The search described below seeks the share of Ge replaced by Pb at which Ge4TeSe3 (R3m) has a mean nearest-neighbour distance of 3.024 Å, within 0.020 Å, with every run done with PBE in the unnamed code. Runs are available at 0, 25, 50, 75 and 100 % and at no other settings, which means the setting in question can only be one of these.

A first calculation at 75 % yields 2.840 Å.
This is too low, and since one run alone does not show which way to go, a second run is made at 50 %, giving 2.762 Å.
Having gone the wrong way, the search continues on the other side, at 100 %, with a result of 3.032 Å.
With 3.032 Å at 100 %, the target of 3.024 Å is met, after three runs in total.
By interpolation between the runs, exactly 3.024 Å would fall at about 99.0 %.